Question: what pressure gives Y3NbO7 (Cmmm) a density of 5.521 g/cm³, within 0.030 g/cm³? Runs at several settings with PW91 in SIESTA answer it. The calculations are limited to 0, 5, 10 and 20 GPa, and no other settings are possible.

Starting at 0 GPa, the value comes out as 5.203 g/cm³. Current value: too low. Because pressure raises the density, the search moves toward 10 GPa. Result: 5.524 g/cm³. The result falls within the tolerance. No further runs are needed. Exactly 5.521 g/cm³ would correspond to about 9.91 GPa, interpolated between the runs.